The task: find, among 16 crystals that contain oxygen, a crystal whose effective electron mass is 0.229 mₑ, within 0.050 mₑ. Each candidate gets its own PBE calculation in the unnamed code.

Earlier calculations give the band gap of each candidate:

| candidate | structure | band gap (eV) |
|---|---|---|
| YAlO3 | R32 | 4.1 |
| GeC2O6 | C2 | 4.1 |
| SnO2 | P3_121 | 1.9 |
| Sr3Ti2O7 | I4/mmm | 1.9 |
| YScAlBiO6 | R3 | 2.6 |
| ZrHfO4 | I4_1/a | 4.3 |
| KZr2BiO6 | C2/m | 3.0 |
| TaHO3 | R3c | 2.5 |
| ScAl2InCd2O8 | Pm | 1.6 |
| Zn2In2CdO6 | R3m | 0.4 |
| Zn2AlGaIn2O8 | R3m | 1.4 |
| ZrGeSn2O8 | I-4 | 1.9 |
| LaAl2BiO6 | P-3m1 | 2.3 |
| MgZn7O8 | Pm | 1.0 |
| Al2P3H3O9 | P6_3/m | 6.3 |
| Si3SnO8 | P2/m | 2.8 |

Earlier results for crystals that contain oxygen show that those with a larger band gap mostly have a larger effective electron mass. We use this to guide the choice. The first candidate is YAlO3. It gives 0.479 mₑ. That is too high, so we turn to a crystal with a smaller band gap: KZr2BiO6, with 3.0 eV. It gives 1.327 mₑ. Contrary to the rule of thumb, KZr2BiO6 takes us further from the target. Clearly, the band gap is not all that counts. We need a lower value, so we choose Zn2In2CdO6, with a smaller band gap of 0.4 eV. Its result is 0.113 mₑ. Joining the last two results with a straight line, we expect the target near a band gap of 0.6 eV. The nearest candidate left is MgZn7O8, with 1.0 eV. It yields 0.173 mₑ. A linear estimate from the last two results points to a band gap of about 1.6 eV. We take ScAl2InCd2O8, at 1.6 eV the closest remaining candidate, and obtain 0.302 mₑ. We fit a straight line to the last two results and read off a band gap of about 1.3 eV. Next is Zn2AlGaIn2O8, whose band gap of 1.4 eV is closest. It gives 0.220 mₑ. That value matches the target, 0.229 mₑ, and the search ends after six runs.